## Searching over the share of Ga replaced by Al to reach a target static permittivity for Ga2TeS2 (I4_1md)

We searched for the share of Ga replaced by Al at which Ga2TeS2 (I4_1md) had a static permittivity of 9.10, allowing a deviation of 0.05. All runs used PBEsol in the unnamed code. We could only run calculations at 0, 25, 50, 75 and 100 %, so we limited the search to these settings.

At 25 %, the first calculation gave 9.35. The result was too high. With only one point we could not know which way to go, so a second run at 50 % followed. It gave 9.11. Since this was close enough to the target of 9.10, no further runs were needed.